## Search over biaxial strain in the (001) plane for a target in-plane stress in TiSi3C4 (P-4m2)

This report covers a search for the biaxial strain in the (001) plane that gives TiSi3C4 (P-4m2) an in-plane stress of 3.7 GPa within 0.7 GPa, based on PBEsol calculations in Quantum ESPRESSO. No settings other than -2, -1, +1 and +2 % can be run.

At +2 %, the first calculation yields 6.7 GPa. The result so far is too high, and more stretching needs more tensile stress. On that basis the search continues with -1 %, which returns -3.8 GPa.

A straight line through the two latest points meets the target near +1.1 %, so +1 % is chosen. Result: 3.5 GPa. This agrees with the target within tolerance, which ends the search.